Which of 10 crystals of four elements has an effective electron mass of 1.03 mₑ, within 0.03 mₑ? To find out, the effective electron mass is calculated for one candidate at a time with PBE in FLEUR. Before these calculations, the crystal structures had been relaxed with a different method, namely PBEsol.

Earlier calculations give the band gap of each candidate, and these values are listed in the table below.

```
candidate	structure	band gap (eV)
Ba2TaSbO6	R-3	1.8
LaYSc2O6	I-42m	3.3
Ba4GeTe4Se	R3m	0.8
LuYAl2O6	P4/mmm	3.0
YNbGe2O8	I-4	2.9
Ca2HfPbO6	I4/m	2.4
Y2ScGaN4	R-3m	0.6
CaMg2BiAs	P3m1	0.6
Y2ScInN4	R3m	0.9
YSc2AlN4	I4/mmm	0.4
```

Among crystals of four elements, a larger band gap has mostly gone together with a larger effective electron mass in earlier results, and the search uses this to decide which candidate to try. Our first calculation is for Ba4GeTe4Se, and it returns an effective electron mass of 0.37 mₑ. That result is too low, so a crystal with a larger band gap comes next: Ca2HfPbO6, whose band gap is 2.4 eV. It gives 0.41 mₑ. Because the last value is too low, the next candidate should have a larger band gap. LaYSc2O6, at 3.3 eV, is chosen and yields 1.02 mₑ. With that, the search is over, since this crystal matches the target within the tolerance after three runs.